Our question: among 9 crystals that contain barium, which one has a maximum zone-centre phonon frequency without LO shift of 182.70 cm⁻¹, to within 20.00 cm⁻¹? Each candidate is calculated separately with PBE in VASP. Earlier calculations give the volume per atom for every candidate, as shown in the following table.

| candidate | structure | volume per atom (Å³) |
|---|---|---|
| Ba2HfO4 | I4/mmm | 17.09 |
| BaMg2AsP | P4mm | 29.46 |
| BaPbPI | Pmm2 | 49.07 |
| BaNaIn3P4 | P-43m | 29.91 |
| Ba2LuNbO6 | Fm-3m | 14.99 |
| Ba2Cl2O | Cmmm | 29.16 |
| BaSr3F8 | Pm-3m | 17.65 |
| BaBrCl | P4/nmm | 33.09 |
| BaHf2SnO6 | P4/mmm | 14.51 |

A useful pattern from earlier results: among crystals that contain barium, a larger volume per atom mostly comes with a lower maximum zone-centre phonon frequency without LO shift. We will use this as a guide.

1. The first candidate is BaNaIn3P4, and its maximum zone-centre phonon frequency without LO shift comes out as 347.04 cm⁻¹.
2. To bring the value down toward the target, we try BaBrCl, with a larger volume per atom of 33.09 Å³. The result is 189.38 cm⁻¹.

This lies within the tolerance, so the search ends with this crystal.